Searching crystals that contain niobium for a target maximum atomic spin moment

This memo tracks a search through 13 crystals that contain niobium for a maximum atomic spin moment of 2.128 μB, within 0.090 μB. Each candidate is run separately with LDA in FLEUR. The geometries were taken as relaxed with PBEsol, a different method from the one used for these results.

The density of states near the Fermi level for each candidate is already known from earlier calculations:

```
candidate    structure  DOS within 0.2 eV of the Fermi level (states/eV per atom)
Nb2MnB2         P4/mbm                                                      0.583
NbRuO4            Cmmm                                                      0.693
NbCrN2          P4/mmm                                                      0.462
Ba2NbFeO6       P4/mmm                                                      0.268
Nb3Co3SiGe2      P-62m                                                      0.935
Nb2FeRu         P4/mmm                                                      0.909
NbFeSn2O6       P4/mmm                                                      0.342
Nb2CrCN2          Imm2                                                      0.472
Hf2Nb2VN5       I4/mmm                                                      0.503
TaNbCrN3          Imm2                                                      0.631
NbCrWN3           Imm2                                                      0.484
Hf2Nb2CrN5      I4/mmm                                                      0.455
NbCo4Ir2W         Amm2                                                      0.812
```

The choice is guided by earlier results for crystals that contain niobium, where a higher density of states near the Fermi level usually came with a smaller maximum atomic spin moment.

The first candidate is Hf2Nb2CrN5, and its maximum atomic spin moment comes out at 2.032 μB. Since the value is too low, we try NbFeSn2O6, which has a lower density of states near the Fermi level of 0.342 states/eV per atom. Result: 2.130 μB. So this is the one, and the search ends here.